At what biaxial strain in the (0001) plane is the volume per atom of TiSiC2 (P6_3mc) 11.54 Å³, to within 0.03 Å³? We find out with PBE calculations in VASP. Runs are possible only at -2, -1, 0, +1 and +2 %.

A run at 0 % opens the search with 11.82 Å³. The value so far is too high. Since stretching a crystal usually gives it more volume, the next run uses −1 %. It gives 11.69 Å³.

The last two runs, joined by a straight line, point to about −2.2 %. The next run, at −2 %, the nearest available setting, gives 11.55 Å³. The result is close enough to the target of 11.54 Å³. The search stops here.